We look for the biaxial strain in the (100) plane that brings the minimum direct gap of K2NbSbO6 (Pmm2) to 1.713 eV, allowing a tolerance of 0.020 eV. The calculations use RPBE in VASP 6.6.1. The geometries used here come from an earlier relaxation with PBEsol. Calculations are available only at -3, -2, -1 and 0 %, so the answer has to be one of these settings.

We begin at 0 % and obtain 1.546 eV.

Too low at the outermost setting: the remaining candidates all lie on one side. Moving to -2 %, we obtain 1.707 eV.

That is close enough to 1.713 eV, and the search stops after two runs.